Adjusting the pressure to bring In4SiO8 (C2/m) to a target lattice parameter c

Aim: find the pressure at which In4SiO8 (C2/m) has a lattice parameter c of 9.9495 Å (tolerance 0.0050 Å). Method: PBEsol, run in Quantum ESPRESSO 7.5. The available settings are 0, 1.5, 3 and 4.5 GPa. No runs are possible between or beyond them.

Starting at 0 GPa gives 10.0551 Å. The result is too high, and pressure usually shortens the lattice parameters. Moved to 1.5 GPa accordingly, which gives 10.0181 Å. A straight line through the last two runs reaches the target at about 4.3 GPa. Nearest available setting is 4.5 GPa, which gives 9.9499 Å. The run at 4.5 GPa, with 9.9499 Å, is close enough to 9.9495 Å. Total: three runs.